Goal: find the pressure at which Ag4TeSe (Pc) has a volume per atom of 21.61 Å³, give or take 0.03 Å³. Method: r2SCAN in VASP. The settings we could run are 0, 0.5, 1 and 1.5 GPa. Nothing in between was computed.

Starting point 0 GPa, result 21.81 Å³. The value so far is too high. Since pressure lowers the volume per atom, the next run goes to 0.5 GPa, which gives 21.62 Å³. That is within the tolerance, so the search stops here.